Which of the crystals that contain molybdenum has the wanted density of states near the Fermi level

Our goal is a density of states near the Fermi level of 0.8 states/eV per atom, within 0.1 states/eV per atom, among 8 crystals that contain molybdenum. We run PBE+D2 in Quantum ESPRESSO 7.5 on one candidate at a time.

For every candidate, the mean atomic mass is known beforehand and listed here.

| candidate | mean atomic mass (u) |
|---|---|
| NbMo (Cmmm) | 94.4 |
| MoP (WC type) | 63.5 |
| MoN (rock salt) | 55.0 |
| MoN (WC type) | 55.0 |
| NbMo (R-3m) | 94.4 |
| MoSi2 (I4/mmm) | 50.7 |
| NbMo (CsCl type) | 94.4 |
| NbMo (P2/m) | 94.4 |

The choice is guided by what earlier results show for crystals that contain molybdenum: where the mean atomic mass is higher, the density of states near the Fermi level is mostly higher as well. Our first candidate, MoSi2, gives a density of states near the Fermi level of 0.1 states/eV per atom. To bring the result up, we choose NbMo (R-3m), whose mean atomic mass of 94.4 u is higher. Its result is 0.8 states/eV per atom. This is the crystal we were looking for, so the search stops here.